For Na6GeS (P-6m2), we search for the pressure that brings the lattice parameter a to 4.9243 Å, within 0.0200 Å. Each run uses CHGNet 0.3.0 in the chgnet package. Only the settings 0, 1, 2 and 4 GPa are available for a run, and the search stays within them.

The search begins at 1 GPa, which gives 4.9962 Å. The current result is too high. Since pressure usually shortens the lattice parameters, the next run moves to 4 GPa, which gives 4.8760 Å. The last two runs, joined by a straight line, point to about 2.8 GPa. At 2 GPa, the nearest available setting, we find 4.9534 Å. Between 2 GPa and 4 GPa, which sit next to each other among the settings, the result crosses 4.9243 Å. Neither value lies within the tolerance, so the search ends without a match. 2 GPa gives the nearest result, 4.9534 Å. Interpolating linearly, the target falls at about 2.8 GPa.